On the biaxial strain in the (0001) plane required for a given elastic constant C12 of MgGeN2 (P3m1)

At what biaxial strain in the (0001) plane does the elastic constant C12 of MgGeN2 (P3m1) reach 97.09 GPa, to within 1.00 GPa? This question is addressed here by calculations with PBEsol in Quantum ESPRESSO 7.5. The set of settings at which calculations were possible is limited to -0.75, 0, +0.75 and +1.5 %.

At +1.5 %, the initial run yields 83.62 GPa.

A value that is too low at an extreme setting leaves only one direction open. Accordingly, +0.75 % was examined next, and it gave 90.01 GPa.

The last two results, joined by a straight line, indicate a setting of about -0.08 %. The next run uses the closest available value, 0 %, and gives 96.88 GPa.

This lies within the tolerance around the target of 97.09 GPa, and the search ends after three runs.